# Screening crystals that contain hafnium for a target density

This search looked for a crystal among 16 crystals that contain hafnium whose density was 7.0 g/cm³ to within 0.3 g/cm³. Each candidate was calculated separately with r2SCAN in the unnamed plane-wave code.

The candidates and their known mean atomic mass were as follows.

```
candidate	structure	mean atomic mass (u)
Sr2HfSnO6	C2/m	56.8
Hf5WMo2N8	Pm	86.3
Lu2Hf2O7	Fd-3m	74.4
Hf3C2N	I4/mmm	95.6
Hf2TiC2N	P-3m1	73.8
HfWC	P3m1	124.8
HfN	NiAs type	96.2
ZrHf2SiC4	P3m1	65.5
HfTiGe	P4/nmm	99.7
Hf2Ag	I4/mmm	155.0
HfCo2SiGe	Cmcm	79.4
NaLaHf2O6	P4/mmm	61.5
ZrHfNb2N4	Cmmm	63.9
HfZn2SnO6	R3	52.4
Hf2Ge	I4/mcm	143.2
HfSiSn2O8	Cmmm	47.7
```

For crystals that contain hafnium, earlier results indicated that density mostly rose with mean atomic mass, with a higher mean atomic mass giving a higher density. Candidates were chosen accordingly. The first calculation, for HfWC, gave 14.8 g/cm³. The result was above the target, so the next candidate had a lower mean atomic mass. This was HfSiSn2O8 (47.7 u), which gave 7.2 g/cm³. The tolerance was met with this crystal, and the search ended.